The task is to find the share of Pb replaced by Ge at which Mg2Pb (antifluorite) has a shear modulus of 37 GPa, within 1 GPa, using PBEsol in VASP 6.6.1. Calculations are available only at the following settings: 0, 25, 50, 75 and 100 %.

The run at 25 % comes first and gives 27 GPa. Since the value is too low and its trend unknown, a second run is made at 50 %. It yields 32 GPa. By a linear estimate, the target lies at about 75 %. The next run uses the nearest available setting, 75 %, and gives 37 GPa. The result meets the target of 37 GPa within the tolerance, so no further run is needed. The search took three runs.